Data for HgTe (zinc blende): Poisson's ratio against share of Hg replaced by Mg

Sought: the share of Hg replaced by Mg that gives HgTe (zinc blende) a Poisson's ratio of 0.3403, within 0.0005. All runs were made with r2SCAN in VASP. No settings other than 0, 25, 50, 75 and 100 % were considered in the calculations.

The value obtained in the first run, at 25 %, is 0.3437. The result lies above the target. To find the direction, a second run is performed at 50 %, which yields 0.3424. The target is estimated at about 90 % by a straight line through the two latest runs. The nearest setting that can be used is 100 %, and it gives 0.3379. The last two runs, joined by a straight line, place the target at about 73 %. At 75 %, the nearest setting available, 0.3405 is obtained. The target 0.3403 is thereby reached within the tolerance, and no further runs were made.

In the table below, the runs described above are given in chronological order.

<table>
<tr><th>share replaced (%)</th><th>Poisson's ratio</th></tr>
<tr><td>25</td><td>0.3437</td></tr>
<tr><td>50</td><td>0.3424</td></tr>
<tr><td>100</td><td>0.3379</td></tr>
<tr><td>75</td><td>0.3405</td></tr>
</table>